Which strain along [0001] under uniaxial stress brings the Fermi velocity of MoP (WC type) to 5.88 ×10⁵ m/s within 0.01 ×10⁵ m/s? Runs with PBE in ABINIT answer this. We can only run the calculations at -0.8, 0, +0.8 and +1.6 %.

The first run, at 0 %, gives 5.99 ×10⁵ m/s. Above target. With only one run the direction is unclear, so we test +0.8 %, which gives 6.07 ×10⁵ m/s. A straight line through the last two runs reaches the target near -1.10 %. The closest available setting is -0.8 %, which gives 5.88 ×10⁵ m/s. This is within the tolerance, so the search ends.